The question addressed here is at which thickness of a hydrogen-capped film with (001) faces the minimum direct gap of SiGe (Pmma) reaches 1.110 eV, within 0.050 eV, and calculations with GPAW at the MS2 level are used to answer it. The geometries entering these calculations stem from an earlier relaxation with LDA. It should be kept in mind that the available settings are limited to 5.5, 11, 16.5 and 22 Å.

The opening run is made at 11 Å and returns 1.459 eV.

The result exceeds the target, but one run alone does not reveal which way to move, so a further calculation at 16.5 Å follows and gives 1.125 eV. The result is therefore close enough to the target, and the search concluded after two runs.